Which biaxial strain in the (10-10) plane yields the wanted volume per atom in Zr2GaFe3 (P6_3/mmc)

Which biaxial strain in the (10-10) plane gives Zr2GaFe3 (P6_3/mmc) a volume per atom of 14.69 Å³? A deviation of up to 0.02 Å³ is accepted. The volume per atom is calculated with PBEsol in the unnamed plane-wave code. Only 0, +0.8, +1.6 and +2.4 % are open to calculation.

The first setting tried is +1.6 %. It yields 14.55 Å³. Current value: too low. Because stretching a crystal usually gives it more volume, we move to +2.4 %. Result: 14.70 Å³.

This meets the target, 14.69 Å³, within the tolerance. The search took two runs. An interpolation between runs puts exactly 14.69 Å³ at about +2.347 %.